### Strain along [010] under uniaxial stress as a control on the mean nearest-neighbour distance of Hf5W3Si6Ge2 (Pmm2)

Calculations with PBEsol in VASP serve to locate the strain along [010] under uniaxial stress at which Hf5W3Si6Ge2 (Pmm2) reaches a mean nearest-neighbour distance of 2.6166 Å, within 0.0020 Å. Only the settings -2.4, -1.2, 0, +1.2 and +2.4 % were available for the runs.

The search begins at 0 %, with a result of 2.6359 Å.

The value so far is too high. Since stretching a crystal usually moves its atoms apart, the next setting is -2.4 %, which gives 2.6162 Å.

This is within the tolerance, and the search ends after two runs.